The aim here is to find the biaxial strain in the (001) plane at which MnCo3 (P4/mmm) has a density of 8.76 g/cm³, give or take 0.01 g/cm³, using calculations with PBEsol in Quantum ESPRESSO. The choice is limited, as the calculations can be carried out only at -2, -1, 0, +1 and +2 %.

The first run, at 0 %, gives 8.71 g/cm³. At this point the value is too low. It is well established that stretching a crystal usually lowers its density, so -2 % is the sensible next step. It gives 8.82 g/cm³. A straight line through the last two runs reaches the target at about -0.9 %. The nearest available setting is -1 %, which gives 8.77 g/cm³. That lies within the tolerance, and no further runs are needed.